## A target lattice thermal conductivity at 300 K among crystals that contain germanium

Among 13 crystals that contain germanium, I searched for one whose lattice thermal conductivity at 300 K is 59 W/(m K) to within 3 W/(m K). Each candidate was calculated separately with PBEsol in GPAW. The Debye temperature of each candidate is known from earlier calculations and is listed below.

```
candidate     structure  elastic Debye temperature (K)
HfPdGe     half-Heusler                          299.0
Si3Ge             P-4m2                          518.6
GePbC2            P-4m2                          444.0
GeSe2             I-42d                          169.7
NbRhGe     half-Heusler                          379.9
Si4GeSn           I-4m2                          428.0
GeC            wurtzite                          728.6
GeTe                R3m                          257.4
ZrGeC2             P3m1                          434.1
GeSe                R3m                          293.2
TiPdGe     half-Heusler                          356.3
Si7Ge             I-42m                          565.4
Si7Ge             P-4m2                          564.8
```

To choose among the candidates, I rely on earlier results for crystals that contain germanium, which show that those with a higher Debye temperature mostly have a higher lattice thermal conductivity at 300 K.

I started with TiPdGe and obtained 29 W/(m K).

Since the value falls short of the target, I took Si4GeSn, whose Debye temperature is higher at 428.0 K. The result was 32 W/(m K).

The result is below the target. Next came GePbC2, with a higher Debye temperature of 444.0 K, which gave 91 W/(m K).

To bring the value down, I picked ZrGeC2, with a lower Debye temperature (434.1 K), and got 45 W/(m K).

I stopped after four runs without finding the crystal. Given the search rule and my results, its Debye temperature should lie between 434.1 K and 444.0 K, and every untried candidate falls outside that range. The best I reached was 45 W/(m K) for ZrGeC2.